For PtSn2SeS5 (Cm), which biaxial strain in the (100) plane brings the volume per atom to 21.4 Å³, within 0.1 Å³? Each trial is a SevenNet-0+D3(BJ) calculation in SevenNet. The available settings are 0, +1, +2 and +3 %. There are no runs at any other setting.

We start at 0 %. That gives 20.8 Å³. The value so far is too low. Since stretching a crystal usually gives it more volume, the next setting to try is +1 %, on the side that this points to. It gives 21.1 Å³. A straight line through the last two runs reaches the target at about +2.0 %. The nearest available setting is +2 %, which gives 21.4 Å³. That is within the tolerance, so the search stops here.